We want the biaxial strain in the (0001) plane that brings the density of AlBN2 (R3m) to 3.43 g/cm³, with a tolerance of 0.01 g/cm³. To find it, we run calculations with PBEsol in Quantum ESPRESSO at several settings. The available settings are limited to -1.5, 0, +1.5 and +3 %.

We start at 0 %. The result is 3.34 g/cm³.

So far the result is too low. Here it helps that stretching a crystal usually lowers its density. Following that, we move to -1.5 %, which gives 3.43 g/cm³. That is close enough to the target of 3.43 g/cm³, and we can stop.